The density of Hf3N2 (R-3m) depends on the biaxial strain in the (0001) plane, and the task is to find the setting at which it equals 14.09 g/cm³ within 0.04 g/cm³. All calculations use PBEsol in the unnamed plane-wave code. For this question, the available settings are -2, -1, 0, +1 and +2 %. Runs at any setting in between cannot be made.

At 0 %, the first run gives a value of 13.75 g/cm³. Stretching a crystal usually lowers its density, as is known from physics. With the current value too low, this fixes the side on which the next setting lies, and −1 % was therefore run. Its result was 13.93 g/cm³. A straight line through the last two results reaches the target at about −1.9 %. The nearest available setting is −2 %, which gives 14.12 g/cm³. This is close enough to the target to end the search, which took three runs in total.